At which biaxial strain in the (0001) plane does the strain normal to the plane of CaGaSiH (P3m1) come to 2.556 %, within 0.200 %? We answer this with MACE-MPA-0 calculations in MACE 0.3.16. We can only run the calculation at -3, -1.5, +1.5 and +3 %.

At +3 %, the first run gives -2.091 %. So far the result is too low. We know that a crystal that is stretched in a plane usually gets thinner across it, and that points the search toward +1.5 %. The run with +1.5 % gave -1.087 %.

Drawing a straight line through the last two results puts the target at about -3.9 %. We run at -3 %, the closest setting available, and get 2.619 %. This is close enough to the target of 2.556 %, and the search ends after three runs.